We ask which of 12 crystals that contain rubidium has a minimum direct gap of 4.7 eV, within 0.2 eV. We compute the minimum direct gap for one candidate at a time with HSE06@PBE in GPAW 26.7.0. All structures had been relaxed with PBEsol before these calculations. We list the candidates together with their known mean atomic masses.

```
candidate           mean atomic mass (u)
RbSr2AsI2 (P-6m2)                   98.2
RbYSeO (Pmm2)                       67.3
RbAuCl4 (P2_1/c)                    70.7
RbO (P-62m)                         50.7
CsRbH2 (P4/mmm)                     55.1
RbLuO2 (R-3m)                       73.1
RbHfAgTe3 (P2_1/m)                 125.8
Rb4HCl3 (P4/mmm)                    56.2
Rb2LiRhF6 (P-3m1)                   39.5
RbAgO (I4/mmm)                      69.8
Rb5Br2Cl3 (Immm)                    69.3
RbK5Cl6 (C2/m)                      41.1
```

Among crystals that contain rubidium, those with a higher mean atomic mass mostly have a smaller minimum direct gap, according to earlier results. The search uses this trend. RbLuO2 is calculated first. The result is 2.7 eV. This falls short of the target. The next candidate has a lower mean atomic mass. We choose RbK5Cl6, with 41.1 u, which yields 6.5 eV. Fitting a straight line to the last two results gives a mean atomic mass of about 56.3 u. Of the candidates left, Rb4HCl3 lies closest with 56.2 u. The calculation returns 4.6 eV. The target is met by Rb4HCl3, with 4.6 eV. The search used three runs in total.